GaIn2Sb2P (I-4m2): setting the mean nearest-neighbour distance with the strain along [001] under uniaxial stress

We want to find the strain along [001] under uniaxial stress at which GaIn2Sb2P (I-4m2) has a mean nearest-neighbour distance of 2.6214 Å, give or take 0.0004 Å. To find it, we run PBEsol calculations in the unnamed plane-wave code. The available settings are limited to -2, -1, 0, +1 and +2 %.

Starting at 0 %, the result is 2.6192 Å.

Our current value is too low, and stretching a crystal usually moves its atoms apart. The search therefore moves to +1 %, which gives 2.6215 Å. This is close enough to the target, and no further runs are needed.